SevenNet-l3i5 calculations in SevenNet, one candidate at a time, seek a shear modulus of 64.26 GPa (within 3.00 GPa) among 11 crystals that contain oxygen.

The table lists the formation energy of each candidate, as obtained in earlier calculations.

```
candidate,formation energy (eV/atom)
TiGe2O6 (C2),-2.0860
Ca4Zr4S11O (P1),-1.8282
Ca2NbAlO6 (Fm-3m),-2.9008
Sr2TiGeO6 (Fm-3m),-2.6971
Ba2CuO2F (R-3m),-2.3913
Ba3Hf2TaO9 (P4/mmm),-3.2085
Ba2CaTa3O9 (P-3m1),-2.8282
SnSiO3 (Cm),-1.9456
ScAlGaInO6 (R3),-2.4393
Sc2SnO5 (Pnma),-2.6644
AlInCu3O6 (R3m),-1.2287
```

In earlier results for crystals that contain oxygen, the shear modulus is mostly lower where the formation energy is higher. Candidates are chosen accordingly.

The first candidate is Ba3Hf2TaO9, with a shear modulus of 87.32 GPa.

To bring the value down, Ba2CaTa3O9 with a higher formation energy (-2.8282 eV/atom) is calculated next: 65.83 GPa.

The result is within the tolerance, and this crystal is the one sought.